## Tl (hcp): the strain along [0001] under uniaxial stress needed for a wanted density

At which strain along [0001] under uniaxial stress does the density of Tl (hcp) reach 10.369 g/cm³, within 0.005 g/cm³? I answer this with revPBE calculations in GPAW. Available settings: -1, -0.5, 0, +0.5 and +1 %. Calculations at other settings are not possible.

Starting at 0 %, I get 10.381 g/cm³. So far the result is too high. Because stretching a crystal usually lowers its density, the next run used +0.5 %. It gives 10.358 g/cm³. Outcome: no suitable setting. 0 % and +0.5 % are neighbouring settings whose results enclose 10.369 g/cm³, but each misses the tolerance. Best of the two is +0.5 % (10.358 g/cm³). By linear interpolation the target would be met at about +0.26 %.